### Reaching a target minimum optical phonon frequency in WSiGe (I4mm) by adjusting the pressure

Using PET-OMat-S in UPET, we look for the pressure that brings the minimum optical phonon frequency of WSiGe (I4mm) to 191.9 cm⁻¹, with a tolerance of 2.0 cm⁻¹. The available settings are limited to 0, 3, 6 and 12 GPa.

Our first try is at 0 GPa, which gives 173.2 cm⁻¹.

The first run already used a setting at one end of the range, and its result came out too low. That leaves only the settings on one side, so the next run uses 3 GPa, which gives 180.0 cm⁻¹.

A straight line through the last two runs reaches the target at about 8.2 GPa. The nearest setting available is 6 GPa, which gives 186.3 cm⁻¹.

Still short of the target, though closer. Going further, to 12 GPa, we obtain 198.1 cm⁻¹.

The target of 191.9 cm⁻¹ sits between the results for 6 GPa and 12 GPa, two neighbouring settings, but neither comes within the tolerance. The search therefore ends with no setting found. The closer result belongs to 6 GPa at 186.3 cm⁻¹, and a straight line between the two gives about 8.8 GPa as the point where the target would be met.